On the choice of pressure that gives HfSi4GeO12 (C2) a desired lattice parameter c

Calculations with PBEsol in VASP are used to determine the pressure at which HfSi4GeO12 (C2) attains a lattice parameter c of 10.766 Å, to within 0.020 Å. Runs are possible at no settings other than 0, 3, 6 and 9 GPa, so the question can be answered only to within the spacing of this set.

The first run, at 0 GPa, gives 11.286 Å. It is known that pressure usually shortens the lattice parameters. With the current value too high, this fixes the side on which the search must continue, and the run with 3 GPa returned 10.990 Å.

The last two runs, joined by a straight line, suggest that the target is reached at about 5.3 GPa. We therefore take 6 GPa, the nearest setting, and obtain 10.823 Å. Since the last step moved towards the target without reaching it, the setting is carried on to 9 GPa, which yields 10.704 Å. The search ends without a setting that meets the tolerance. The neighbouring settings 6 GPa and 9 GPa give results on either side of 10.766 Å, but neither lies close enough to it. The nearer of the two is 6 GPa, with 10.823 Å, and a straight line between the two results reaches 10.766 Å at about 7.4 GPa.